At which biaxial strain in the (11-20) plane does the mean nearest-neighbour distance of MgZn3O4 (P3m1) reach 1.9580 Å, within 0.0003 Å? This section answers the question with rigid-ion Morse calculations in LAMMPS 22 Jul 2025. Keep in mind that the settings are fixed in advance. Only -3.6, -2.4, -1.2 and 0 % can be used.

A first calculation at 0 % yields 1.9666 Å. At this point the value is too high. It is known that stretching a crystal usually moves its atoms apart, so the search moves to -2.4 %. The result there is 1.9588 Å. The value moved toward the target, though not far enough. So we continue to -3.6 %, which gives 1.9573 Å. The search ends without a match. Between -3.6 % and -2.4 % the result passes 1.9580 Å, yet both values stay outside the tolerance. The best available choice is -3.6 %, which gives 1.9573 Å. A linear estimate places the target at about -3.0 %.